# Finding the pressure at which CoSbS3 (P4mm) reaches the wanted density

The task was to find, by calculation with PBEsol in VASP, the pressure at which CoSbS3 (P4mm) has a density of 5.426 g/cm³ within 0.020 g/cm³. Keep in mind that we can run it at 0, 2.5, 5 and 7.5 GPa, and at no other setting.

At 2.5 GPa, the first calculation gave 5.128 g/cm³. Up to now the value is too low. It is known that pressure raises the density. Following that, the search moves on to 7.5 GPa, where the result is 5.438 g/cm³. That meets the target within the tolerance, so there was no need to go further. In all, the search used two runs. Interpolating between the runs, exactly 5.426 g/cm³ would be reached at about 7.31 GPa.